Which of 12 films with (110) faces has an ionisation energy of 4.45 eV, within 0.09 eV? We calculated the ionisation energy with PBE in CP2K, one candidate at a time. These calculations were performed on structures relaxed earlier with PBEsol. Earlier calculations provide the band gap for all candidates, as summarised below.

```
candidate      crystal structure                     film  band gap (eV)
HfSnS4(110)                 Imma                   10.3 Å           1.14
TaCrO4(110)               I4_1md                    4.7 Å           1.04
Rb2NiF6(110)               Fm-3m                   11.9 Å           1.55
Zn2SiO4(110)               I-42d                   12.4 Å           2.26
GaN(110)             zinc blende                    9.6 Å           1.60
ScTaO4(110)               I4_1md                    9.5 Å           3.71
In3SbAs2(110)                  –  13 Å, Sb at the surface           0.34
Y2Si2O7(110)                C2/m                   16.1 Å           4.35
NaCl(110)              rock salt                   15.8 Å           4.35
Ta2O5(110)                  Cmmm                   11.0 Å           2.39
HgS(110)             zinc blende                    4.2 Å           1.28
GaAlP2(110)                I-42d                    7.7 Å           1.32
```

Among films with (110) faces, a larger band gap has mostly been found together with a higher ionisation energy in earlier results, and the selection of candidates was guided accordingly.

1. The first candidate, ScTaO4(110), gives an ionisation energy of 7.71 eV.
2. Since the result is too high, In3SbAs2(110), whose band gap is smaller at 0.34 eV, was calculated next, giving 4.43 eV.

The result lies within the tolerance, and this crystal is therefore the one sought.